The aim was to find the share of Se replaced by S at which the Young's modulus of WMoSe4 (P-6m2) reached 110.6 GPa, within 0.3 GPa. This was done with PBE+D3(BJ) calculations in the unnamed plane-wave code. Only the settings 0, 25, 50, 75 and 100 % were available for the runs.

The first run, at 25 %, gave 106.2 GPa. Too low a value had been obtained, and with only one run the direction was unclear. At 75 %, the second run gave 110.6 GPa. Since this fell within the tolerance, the search stopped after two runs.